At which volume per atom does the pressure of HfB (rock salt) come to 18.8 GPa, within 2.0 GPa? Calculations with r2SCAN in VASP answer the question. For this question, the data set offers runs at 11.833, 12.573, 12.819, 13.066 and 14.054 Å³ and nowhere else.

The first run, at 11.833 Å³, gives 42.0 GPa. Because the value is too high and a smaller volume means a higher pressure, the search chooses 12.573 Å³ next. That run returns 24.2 GPa. Drawing a straight line through the last two results, we expect the target at about 12.80 Å³. The run at 12.819 Å³, the nearest option, yields 19.2 GPa. The target, 18.8 GPa, is reached within the tolerance, and the search stops.